At which biaxial strain in the (001) plane does the volume per atom of NbMoO5 (Amm2) come to 13.19 Å³? The tolerance is 0.02 Å³. To answer this, I ran PBEsol calculations in VASP. The set of possible settings is -2.25, -1.5, -0.75 and 0 %, and no others can be run.

The search begins at 0 %. Here the result is 13.37 Å³. So far the result is too high. Since stretching a crystal usually gives it more volume, the next setting should be -0.75 %. The run with -0.75 % gives 13.29 Å³.

A straight line through the last two runs reaches the target at about -1.69 %. The nearest available setting is -1.5 %. It gives 13.18 Å³. This result is within the tolerance of the target. The search ends here.